Choosing the biaxial strain in the (001) plane at which Ge3SnO8 (C2/m) attains a required band gap

At which biaxial strain in the (001) plane does the band gap of Ge3SnO8 (C2/m) reach 0.63 eV, to within 0.02 eV? Calculations with PBE in GPAW 26.7.0 with local orbitals are used to find out. Calculations can be run only at the following settings: -1, -0.5, 0, +0.5 and +1 %.

We begin at -1 %, which gives 0.83 eV.

With the first setting already at the limit of the range and its result too high, every remaining candidate lies on one side. Next in line is 0 %, with a result of 0.64 eV. Since this is close enough to 0.63 eV, the search ends at this point.